# YAlO3 (P3m1): determination of the pressure that yields a specified lattice parameter a

At which pressure does YAlO3 (P3m1) attain a lattice parameter a of 3.307 Å, within 0.001 Å? The question was addressed by a series of PBEsol calculations in GPAW. Runs can be carried out at 0, 2, 4 and 6 GPa and at no other settings.

The search was started at 4 GPa, where a value of 3.311 Å was obtained. It is known that pressure usually shortens the lattice parameters. Because the current value is too high, 6 GPa was chosen next, and it yielded 3.307 Å. The target of 3.307 Å is thereby met within the tolerance, and the search was stopped.